### Finding the biaxial strain in the (001) plane that gives C (diamond) a chosen density

We want to find the biaxial strain in the (001) plane at which C (diamond) has a density of 3.45 g/cm³, give or take 0.01 g/cm³. To do so, we run calculations with PBEsol in VASP 6.6.1. The calculations can only be carried out at a fixed set of settings, namely -1.6, -0.8, 0, +0.8 and +1.6 %.

Starting at 0 %, the calculation returns 3.55 g/cm³. With the current result too high, physics offers a clear hint: stretching a crystal usually lowers its density. Following that hint, the search moves to +0.8 %, which gives 3.50 g/cm³. Drawing a straight line through the two most recent results points to about +1.60 %. We take the closest setting, +1.6 %, and get 3.45 g/cm³. The target of 3.45 g/cm³ has now been reached closely enough, and the search finishes after three runs.

The following table gathers the runs from the account above, from first to last.

\begin{tabular}{lr}
\hline
strain (\%) & density (g/cm³) \\
\hline
0 & 3.55 \\
0.8 & 3.50 \\
1.6 & 3.45 \\
\hline
\end{tabular}